The target was a density of 5.173 g/cm³ for CsF (rock salt), within 0.030 g/cm³, reached by varying the pressure. The calculations used PBEsol in VASP 6.6.1. Runs were possible only at 0, 1, 2 and 3 GPa.

The search started at 0 GPa, which gave 4.772 g/cm³.

The value so far was too low. Since pressure raises the density, the next run used 1 GPa, which gave 4.943 g/cm³.

The last two results, joined by a straight line, pointed to about 2.3 GPa. The nearest setting was 2 GPa, which gave 5.092 g/cm³.

From a straight line through the last two points, the target lay at about 2.5 GPa. A run at the nearest available setting, 3 GPa, returned 5.226 g/cm³.

The search ended without a match. Neighbouring settings 2 GPa and 3 GPa bracketed 5.173 g/cm³, yet both missed the tolerance. 3 GPa came nearest with 5.226 g/cm³, and a straight line between the two results crossed the target near 2.6 GPa.

For reference, each run is listed below in order of execution.

```
pressure (GPa)	density (g/cm³)
0	4.772
1	4.943
2	5.092
3	5.226
```